The study seeks the pressure at which Ga (Cmce) has a minimum optical phonon frequency of 83.8 cm⁻¹, within 2.0 cm⁻¹. We run r2SCAN in the unnamed code to find it. Runs are available at 0, 5, 10 and 20 GPa and at no other setting.

At 0 GPa, the first calculation yields 67.1 cm⁻¹. With the first run at an end setting already too low, the search continues in the one direction left open. It tries 5 GPa and obtains 77.1 cm⁻¹. The linear estimate from the last two runs points to about 8.4 GPa, so we run at 10 GPa, the closest available setting. It yields 84.7 cm⁻¹. This is within the tolerance, so the search ends.